Among 12 crystals of space group Imm2, I looked for one with a formation energy of -0.356 eV/atom (within 0.050 eV/atom), calculating the candidates one after another with PBE in VASP 6.6.1. From earlier calculations, the mean nearest-neighbour distance of each candidate is already known:

```
candidate      mean nearest-neighbour distance (Å)
In3Sb2As                                    2.7494
Zn4HgTeSe4                                  2.5377
CoCu3Ag                                     2.5391
Mg6Zn5In                                    2.7428
FeNiPt                                      2.5961
Cd4Hg4TeSe4S3                               2.6322
CoNiRuSi6                                   2.3385
AlIn2SbP2                                   2.5574
ZrHfNb3CN4                                  2.2232
BaMnPbBi                                    3.1261
ZrTi2SnO8                                   1.9841
HfReTe2S2                                   2.5471
```

The choice of candidates is guided by earlier results for crystals of space group Imm2, in which a larger mean nearest-neighbour distance has mostly gone together with a higher formation energy.

1. The first candidate is ZrHfNb3CN4, and its formation energy comes out at -1.191 eV/atom.
2. The value falls short, so the next choice is Zn4HgTeSe4, whose mean nearest-neighbour distance of 2.5377 Å is larger. Its result is -0.539 eV/atom.
3. Drawing a straight line through the two most recent results suggests a mean nearest-neighbour distance near 2.6260 Å, so the next candidate is Cd4Hg4TeSe4S3, with 2.6322 Å, which yields -0.368 eV/atom.

This crystal fits the requirement, so no further candidates need to be checked.